**Identification of a crystal with a specified minimum optical phonon frequency among crystals that contain carbon**

The search concerns which of 9 crystals that contain carbon has a minimum optical phonon frequency of 63.4 cm⁻¹ to within 2.0 cm⁻¹. Candidates are evaluated one by one using r2SCAN+D3(BJ) in VASP. Values of the mean nearest-neighbour distance from earlier calculations are given below for all candidates.

| candidate | structure | mean nearest-neighbour distance (Å) |
|---|---|---|
| TeH3C4 | P2_1/c | 1.24 |
| H5C5N3O | P-1 | 1.15 |
| HgH3CSO3 | C2/c | 1.39 |
| H10C15O2 | P-1 | 1.15 |
| Te2C | Pa-3 | 1.90 |
| C5Br4 | P2_1/c | 1.61 |
| H4C5 | P2_1/c | 1.12 |
| H4C4NO | C2/c | 1.12 |
| Au2C2SN2O | Pm | 1.45 |

In previous results for crystals that contain carbon, the mean nearest-neighbour distance and the minimum optical phonon frequency tend to move in opposite directions, so a larger mean nearest-neighbour distance is taken to indicate a lower minimum optical phonon frequency when candidates are selected.

For Te2C, chosen as the starting candidate, the minimum optical phonon frequency is found to be 18.0 cm⁻¹. As the result is too low, TeH3C4 is calculated next, its mean nearest-neighbour distance of 1.24 Å being smaller. It yields 30.4 cm⁻¹. The value falls short of the target, so a candidate with a smaller mean nearest-neighbour distance is chosen. For H4C5 (1.12 Å), 64.5 cm⁻¹ is obtained. H4C5 meets the target of 63.4 cm⁻¹ with 64.5 cm⁻¹, after three runs.